Among 17 crystals that contain indium, we look for one whose band gap comes to 1.09 eV, allowing 0.08 eV either way. We calculate the band gap with rSCAN in VASP, one crystal at a time. The atomic positions and cell shapes come from an earlier relaxation with PBEsol. For each candidate, the mean atomic mass is already available. The table below lists it.

```
candidate	structure	mean atomic mass (u)
LiIn2Cd	F-43m	87
Ga2InN3	Cm	49
AlGa2InAsP3	Imm2	56
Ga5InAs6	Cm	76
AlInBiAs	Pmm2	106
VInO4	I4_1/a	38
InFe2Sb	P-6m2	87
In2Sb2Te3Se3	Imm2	109
AlGa2In3N6	Cm	50
Ga5InSb6	Cm	99
Al2GaInO6	R3	33
MgIn2SnN4	Pm	54
InAgAu4Sn6	P3m1	144
Ga5InP6	Cm	54
InAlN2	P3m1	42
InAu4As	F-43m	163
In5Sb2As3	C2	104
```

Earlier calculations on crystals that contain indium show a trend that guides our choice: crystals of this kind with a higher mean atomic mass mostly have a smaller band gap.

We start with MgIn2SnN4, whose band gap comes out as 0.45 eV. Too low. So the next pick has a lower mean atomic mass. Al2GaInO6, with 33 u, gives 3.78 eV. Joining the last two results with a straight line points to a mean atomic mass near 50 u. We choose AlGa2In3N6, whose mean atomic mass of 50 u is closest, and get 0.83 eV. If we draw a straight line through the last two results, it reaches the target at a mean atomic mass of roughly 49 u. The closest remaining candidate is Ga2InN3 (49 u), which gives 1.12 eV. This lies close enough to 1.09 eV, so the search ends with this crystal after four runs.